At which strain along a shortest lattice vector under uniaxial stress does the electron affinity of InSe (single layer) reach 3.845 eV, within 0.010 eV? This is answered here by calculations with PBEsol in VASP 6.6.1. The data set covers the settings 0, +1, +2 and +4 % and no others.

At 0 %, the starting point, the result is 3.723 eV. Run one used an extreme setting and fell short of the target. With only one direction left to try, +1 % came next and gave 3.785 eV. A straight line through the last two runs reaches the target at about +2.0 %. The nearest available setting is +2 %, which gives 3.851 eV. The value is within the tolerance, which completes the search after three runs.

For reference, the runs described in this section are listed below in the order they were performed.

| strain (%) | electron affinity (eV) |
|---|---|
| 0 | 3.723 |
| 1 | 3.785 |
| 2 | 3.851 |